**Comparing crystals that contain ruthenium against a target maximum zone-centre phonon frequency without LO shift**

This brief searches 8 crystals that contain ruthenium for one whose maximum zone-centre phonon frequency without LO shift is 323 cm⁻¹, to within 10 cm⁻¹. Each candidate is calculated in turn with PET-OMAD-S, using UPET 0.3.1. The candidates and their known values of the mean atomic mass are given below.

\begin{tabular}{lr}
\hline
candidate & mean atomic mass (u) \\
\hline
TaCo2Ru (P4/mmm) & 99.97 \\
AlRu (CsCl type) & 64.03 \\
RuP2 (Pnnm) & 54.34 \\
TaV2RuCN3 (P3m1) & 54.74 \\
NiRu (P4/mmm) & 79.88 \\
TaCuRu2 (Heusler) & 111.66 \\
Ti3Ta3Cu2Ru4 (P-3m1) & 101.49 \\
NbRuSb (half-Heusler) & 105.25 \\
\hline
\end{tabular}

Among crystals that contain ruthenium, a higher mean atomic mass mostly goes with a lower maximum zone-centre phonon frequency without LO shift, according to earlier results. The search uses this to choose the next candidate.

1. The first candidate is TaCuRu2, and its maximum zone-centre phonon frequency without LO shift comes out as 199 cm⁻¹.
2. Since the value is too low, we turn to TaCo2Ru, with a lower mean atomic mass of 99.97 u. The result is 249 cm⁻¹.
3. A linear estimate based on the last two results points to a mean atomic mass of about 82.67 u, and NiRu, the nearest remaining candidate at 79.88 u, yields 251 cm⁻¹.
4. The value falls short of the target, so the next choice is AlRu, whose mean atomic mass is lower at 64.03 u. Its result is 317 cm⁻¹.

That matches the target of 323 cm⁻¹, so this is the crystal that was sought.